The target is a volume per atom of 14.9 Å³ for Ni2SiGe (P2_1/m), with a tolerance of 0.2 Å³. The setting varied is the share of Ni replaced by Pt. Each run uses optB88-vdW in SIESTA 5.4.2. Calculations are available only at 0, 25, 50, 75 and 100 %.

The starting point is 25 %. There the value is 14.1 Å³. The result is too low. A single run cannot show the direction. The next run is at 50 %, and it gives 15.0 Å³.

This value is close enough to the target. The search is complete. By interpolation, the setting for exactly 14.9 Å³ is about 47.2 %.